The volume per atom of NaH2N (Fddd) should come to 11.384 Å³, within 0.020 Å³. Runs with PET-OMAD-S in UPET search for the strain along [001] under uniaxial stress that gives it. Settings are limited to 0, +1.5, +3 and +4.5 %.

A first run at +4.5 % yields 11.774 Å³. The value so far is too high. Since stretching a crystal usually gives it more volume, the next run uses +1.5 %, which gives 11.518 Å³. A straight line through the last two runs reaches the target at about -0.1 %. The nearest available setting, 0 %, gives 11.384 Å³. The target, 11.384 Å³, is reached within tolerance, so the search ends here after three runs.

Below are all runs from this page, in the order they were made.

| strain (%) | volume per atom (Å³) |
|---|---|
| 4.5 | 11.774 |
| 1.5 | 11.518 |
| 0 | 11.384 |